Calculations with PET-OMat-S in UPET, made for one candidate at a time, are to find which of 12 crystals of space group P6/mmm that contain zirconium has an elastic constant C33 of 191.85 GPa, within 8.00 GPa. From earlier calculations, the mean nearest-neighbour distances of the candidates are as follows.

| candidate | mean nearest-neighbour distance (Å) |
|---|---|
| SrZrNi10 | 2.47 |
| ZrB2 | 2.07 |
| ZrAg3B2 | 2.44 |
| ZrFe6Si6 | 2.41 |
| CaZrNi10 | 2.46 |
| ZrCr3B2 | 2.28 |
| ZrTi3B8 | 1.97 |
| ZrCo6Si6 | 2.37 |
| ZrCo3P2 | 2.36 |
| CaZrCo10 | 2.48 |
| BaZrNi10 | 2.48 |
| Zr | 2.99 |

Earlier results for crystals of space group P6/mmm that contain zirconium show that those with a larger mean nearest-neighbour distance mostly have a lower elastic constant C33. This relation guides the choice among the candidates.

1. First, BaZrNi10 is calculated. Its elastic constant C33 comes out as 253.17 GPa.
2. This is too high, so a crystal with a larger mean nearest-neighbour distance comes next: Zr, with a mean nearest-neighbour distance of 2.99 Å. It gives 196.36 GPa.

With this result the search is complete after two runs, and this crystal is the one sought.